### Biaxial strain in its plane as a control on the electron affinity of Mo2SeS3 (single layer)

For Mo2SeS3 (single layer), the question is which biaxial strain in its plane yields an electron affinity of 4.357 eV within 0.020 eV. Calculations with PW91, carried out in GPAW, provide the answer. The crystal structures entering these calculations had been relaxed with PBE in a prior step. It should be kept in mind that the calculations were restricted to -0.8, 0, +0.8 and +1.6 %.

Starting at +1.6 %, the result is 4.486 eV. With the extreme setting already giving too high a value, the search can only proceed in one direction. The next run therefore uses +0.8 %, and the value it gives is 4.366 eV. With the result now inside the tolerance, the search ends. It required two runs in all.